Ba2CdGeO5 (Pmm2): finding the pressure that gives the wanted mean nearest-neighbour distance

Here we look for a pressure that brings the mean nearest-neighbour distance of Ba2CdGeO5 (Pmm2) to 2.123 Å. The tolerance is 0.003 Å. The runs use revPBE in SIESTA. Keep the available settings in mind. They are 0, 3, 6 and 12 GPa, and nothing in between.

The first run, at 0 GPa, gives 2.162 Å. With the value too high, we look to what we know: pressure usually brings the atoms closer together. This points to 3 GPa, which gives 2.139 Å. A straight line through the last two points meets the target at roughly 5.1 GPa. So we try 6 GPa next. The result is 2.121 Å. At 6 GPa, the value is 2.121 Å. That meets the target of 2.123 Å. It took three runs.

All the runs above are gathered in the next table. The order is the order in which they were run.

\begin{tabular}{lr}
\hline
pressure (GPa) & mean nearest-neighbour distance (Å) \\
\hline
0 & 2.162 \\
3 & 2.139 \\
6 & 2.121 \\
\hline
\end{tabular}